## Finding the biaxial strain in the (001) plane at which ScInN2 (C2/m) reaches a target density

For ScInN2 (C2/m), the aim is to find the biaxial strain in the (001) plane at which the density comes to 6.706 g/cm³, within 0.008 g/cm³, using LDA calculations in SIESTA 5.4.2. Only the settings -1, -0.5, 0, +0.5 and +1 % were available for the runs.

Starting at +0.5 %, the calculation gives 6.626 g/cm³. It is known that stretching a crystal usually lowers its density. With the present value too low, the next run therefore uses 0 %, which yields 6.667 g/cm³. The last two runs, joined by a straight line, place the target at about -0.48 %. At -0.5 %, the nearest setting to that, the result is 6.708 g/cm³. Since this result is close enough to the target of 6.706 g/cm³, the search ends.